Worked solution: a target maximum zone-centre phonon frequency without LO shift among crystals of three elements

I search 12 crystals of three elements for a maximum zone-centre phonon frequency without LO shift of 809 cm⁻¹, allowing 10 cm⁻¹. One candidate at a time, I compute the maximum zone-centre phonon frequency without LO shift with MACE-MPA-0 in MACE.

I start from the volumes per atom found in earlier calculations, listed here for each candidate.

| candidate | structure | volume per atom (Å³) |
|---|---|---|
| ZrTaSi2 | P4/mmm | 17.93 |
| ZrPbSe3 | P4mm | 31.80 |
| NiAuO2 | R-3m | 11.89 |
| HfTiC | Cmmm | 14.64 |
| NiPd5Ge3 | Amm2 | 14.96 |
| AlSbP2 | R3m | 26.08 |
| CoCu2Ag | Cmmm | 13.38 |
| TiVC | P3m1 | 11.93 |
| NiSnSe | P2_13 | 18.90 |
| B5P4N | R3m | 10.50 |
| CoNi3Pd2 | Amm2 | 12.57 |
| Hf3MoC4 | Pm-3m | 11.96 |

Among crystals of three elements, a larger volume per atom has mostly gone with a lower maximum zone-centre phonon frequency without LO shift in earlier results, and this guides my choice.

My first choice is ZrPbSe3, which gives 292 cm⁻¹. Too low. I move to a smaller volume per atom and choose CoCu2Ag (13.38 Å³), which gives 231 cm⁻¹. With CoCu2Ag I went further from the target, contrary to the rule of thumb. The volume per atom alone does not decide the matter, and I go on. Since that falls short, I pick B5P4N, with the smaller volume per atom of 10.50 Å³. Its result is 810 cm⁻¹. The result is within the tolerance, so this is the crystal I wanted.